I search 9 crystals of space group R3m for a minimum optical phonon frequency of 33 cm⁻¹, allowing 1 cm⁻¹. One candidate at a time, I compute the minimum optical phonon frequency with MACE-MPA-0 in MACE.

For each candidate I already know the bulk modulus from earlier calculations:

```
candidate	bulk modulus (GPa)
CdSnAsP	45.4
AlInBiP	52.9
Ni3Sn2IN	56.2
Y2Ni3AsCl	71.4
Al7Sb3P4	73.4
AlInCdO4	143.7
Mg2ZnBeTe4	45.9
Al4NiCu2	105.8
Sn2Pb3Se4S	45.5
```

Earlier results for crystals of space group R3m show that those with a higher bulk modulus mostly have a higher minimum optical phonon frequency. I use this to choose the next candidate.

I start with Sn2Pb3Se4S, whose minimum optical phonon frequency comes out as 22 cm⁻¹.

Too low. I move to a higher bulk modulus and choose Y2Ni3AsCl (71.4 GPa), which gives 59 cm⁻¹.

The straight line through the last two results crosses the target at a bulk modulus of about 53.2 GPa. I therefore calculate AlInBiP (52.9 GPa), which gives 48 cm⁻¹.

Too high. I move to a lower bulk modulus and choose Mg2ZnBeTe4 (45.9 GPa), which gives 32 cm⁻¹.

This crystal meets the requirement, and the search ends.